AuSbSeS (R3m): the pressure that gives a wanted mean nearest-neighbour distance

Question: which pressure gives AuSbSeS (R3m) a mean nearest-neighbour distance of 2.405 Å, to within 0.001 Å? Runs with GPAW 26.7.0 at the PBEsol level settle it. We can run at 0, 1, 2, 3 and 4 GPa and at no other setting.

The run at 0 GPa comes first and gives 2.421 Å. So far the result is too high, and pressure usually brings the atoms closer together. The search therefore moves to 2 GPa, with 2.405 Å. The result is within tolerance, which ends the search after two runs.